We want the biaxial strain in the (100) plane at which ZrTiO4 (Cmmm) has an in-plane stress of 8.3 GPa, within 0.9 GPa. To find it, runs are made with LDA in SIESTA. Runs are possible at -1.6, -0.8, +0.8 and +1.6 % and at no other settings.

At -0.8 %, the starting point, the result is -4.7 GPa. So far the result is too low. Given that more stretching needs more tensile stress, the setting on the side indicated is +0.8 %, and it yields 4.3 GPa. The last two points, joined by a straight line, reach the target at about +1.51 %. The closest available setting, +1.6 %, gives 8.2 GPa. This is within the tolerance of the target, and the search is complete.